Finding the biaxial strain in the (001) plane at which Ta2AsP (Imm2) reaches a set density

This search looks for the biaxial strain in the (001) plane at which the density of Ta2AsP (Imm2) equals 11.965 g/cm³ within 0.020 g/cm³. Each run is an r2SCAN calculation in VASP. In this workflow I am limited to the settings -3, -2, -1 and 0 %.

My first run is at -1 % and gives 11.847 g/cm³. So far the result has been too low. Stretching a crystal usually lowers its density, which is why I chose -3 % for the next run. The result was 12.086 g/cm³.

A straight line through the last two runs reaches the target at about -2.0 %. The nearest available setting is -2 %, which gives 11.967 g/cm³. The value is within the tolerance, which completes the search in three runs.